For AlN (wurtzite), the biaxial strain in the (11-20) plane is to be found at which the band gap comes to 4.518 eV, with a tolerance of 0.007 eV. The runs are done with rMS-RPBEl in VASP 6.6.1. No settings other than -2.4, -1.6, -0.8 and 0 % are accessible for the runs.

The first run is made at −1.6 %, and 4.485 eV is obtained. The value is too low. Since the direction is not yet known, −2.4 % is tried next, and 4.520 eV is obtained.

The target of 4.518 eV is reached within the tolerance. No further settings were tried. Interpolation between the runs places exactly 4.518 eV at about −2.354 %.